# Which pressure gives YAs (rock salt) the wanted mean nearest-neighbour distance

Target: a mean nearest-neighbour distance of 2.878 Å ± 0.002 Å for YAs (rock salt), by adjusting the pressure. Calculations: r2SCAN, VASP. The calculations can be run at 0, 1.5, 3 and 4.5 GPa and at no other settings.

Starting at 0 GPa, the result is 2.913 Å. The current result is too high, and pressure usually brings the atoms closer together. The search therefore moves to 3 GPa and obtains 2.879 Å. The result lies within the tolerance, and the search ends after two runs.